This page tracks a search for the biaxial strain in the (0001) plane that brings the effective electron mass of Sc2GeSb2Se7 (P-3m1) to 0.25 mₑ within 0.01 mₑ, with each run done in VASP at the rev-vdW-DF2 level. Only the settings -1.5, 0, +0.75 and +1.5 % are available for runs, so the search is limited to these.

A first run at 0 % comes out at 0.29 mₑ.

That is above the target. To see which way the value moves, we also ran at -1.5 % and obtained 0.75 mₑ.

The value changed in the wrong direction, so we go to the other side, to +1.5 %, and get 0.26 mₑ.

That is close enough to the target of 0.25 mₑ, and no further runs are needed.